The aim was to find, among 12 films with (100) faces, one whose ionisation energy is 6.62 eV to within 0.10 eV, calculating candidates one after another with PBE0@PBE in GPAW 26.7.0. We took structures that had already been relaxed with PBEsol.

The table below lists the band gap of each candidate, as known from earlier calculations.

```
candidate       crystal structure              film  band gap (eV)
GaAl3N4(100)               Pmn2_1             4.7 Å           3.80
Al2InAsP2(100)               Imm2             6.0 Å           1.80
LiSbBr2F2(100)             Pmn2_1             7.8 Å           4.86
HfMoO5(100)                Pmn2_1             9.6 Å           3.95
SnSiO4(100)                Pmn2_1             8.9 Å           2.98
K2PtH4(100)                I4/mmm             5.7 Å           5.06
Ga2O3(100)                   C2/m            11.9 Å           4.73
SiGe(100)                    C2/m  12.8 Å, H-capped           2.12
Cs2S3(100)                 Cmc2_1            11.4 Å           3.30
Ga3SbAs2(100)                Imm2             4.1 Å           2.71
Li3PS4(100)                 I-42m            11.1 Å           4.18
GaInTeS(100)               Pmn2_1             8.2 Å           1.63
```

Earlier results for films with (100) faces show that those with a larger band gap mostly have a higher ionisation energy, which guides the choice among these candidates. For SiGe(100), the first candidate, the ionisation energy is 5.21 eV. This is too low, so we turned to a crystal with a larger band gap: Cs2S3(100), whose band gap is 3.30 eV, gives 5.32 eV. The result is under the target, so the next choice was Ga2O3(100), with its larger band gap of 4.73 eV. It gives 8.78 eV. The last two results, taken on a straight line, call for a band gap near 3.84 eV, and the best match remaining, GaAl3N4(100) with 3.80 eV, gives 6.69 eV. With this the target of 6.62 eV is met within the tolerance, and this crystal is the answer.